### Strain along [0001] under uniaxial stress and the elastic constant C12 of HfSiC2 (R3m)

The task is to find the strain along [0001] under uniaxial stress at which the elastic constant C12 of HfSiC2 (R3m) reaches 103.39 GPa, within 0.50 GPa. PBEsol calculations in Quantum ESPRESSO provide the answer. The setup permits calculations at -2, -1, +1 and +2 % and at no other settings.

A first calculation at -1 % returns 100.45 GPa. Too low. Since one point does not fix the direction, a second run at -2 % follows and yields 103.11 GPa. The result lies within the tolerance, which ends the search after two runs.